## Screening crystals that contain indium for a wanted band gap

Search over 10 crystals that contain indium for a band gap of 2.166 eV within 0.090 eV. Method: r2SCAN in VASP 6.6.1, one candidate per run. The geometries come from an earlier relaxation with PBE. The table gives the known mean atomic mass for every candidate.

```json
[
  {"candidate": "InBN2", "structure": "I-42d", "mean atomic mass (u)": 38.41},
  {"candidate": "Al2InP3", "structure": "Cmc2_1", "mean atomic mass (u)": 43.62},
  {"candidate": "In6SbAsP2N2", "structure": "P3m1", "mean atomic mass (u)": 81.30},
  {"candidate": "ScAl3In2N6", "structure": "P3m1", "mean atomic mass (u)": 36.63},
  {"candidate": "AlGa2InAs4", "structure": "Pm", "mean atomic mass (u)": 72.62},
  {"candidate": "In2PbO4", "structure": "Cc", "mean atomic mass (u)": 71.55},
  {"candidate": "AlIn3P4", "structure": "R3m", "mean atomic mass (u)": 61.92},
  {"candidate": "In3Sb2As", "structure": "P3m1", "mean atomic mass (u)": 110.48},
  {"candidate": "In6Sb5P", "structure": "P-3m1", "mean atomic mass (u)": 110.72},
  {"candidate": "GaIn3P4", "structure": "Cm", "mean atomic mass (u)": 67.26}
]
```

The choice is guided by earlier results for crystals that contain indium: a higher mean atomic mass mostly means a smaller band gap.

The first run, for AlIn3P4, gives 1.355 eV.

Too low. Next is InBN2, whose mean atomic mass is lower (38.41 u). Result: 2.100 eV.

This crystal is therefore the answer, found after two runs.